Tuning the Young's modulus of FeNi3 (Cu3Au type) through the share of Ni replaced by Co

The Young's modulus of FeNi3 (Cu3Au type) should come to 162.78 GPa, within 3.00 GPa. I searched for the share of Ni replaced by Co that does this, using EAM in LAMMPS 22 Jul 2025. The calculations can only be done at 0, 33.3, 66.7 and 100 %, so those are the values to pick from.

I started at 66.7 %. That gave 152.70 GPa. The value was too low. With one point I didn't know the direction, so I tried 0 %. That gave 182.87 GPa. From the last two runs, a linear estimate gives roughly 44 %. So I ran 33.3 %, the nearest setting. That gave 168.45 GPa. Neither 33.3 % nor 66.7 % is within the tolerance, though 162.78 GPa lies between their results. They are neighbours, so nothing is left to try. The nearer one is 33.3 %, at 168.45 GPa. A linear estimate gives about 45 %.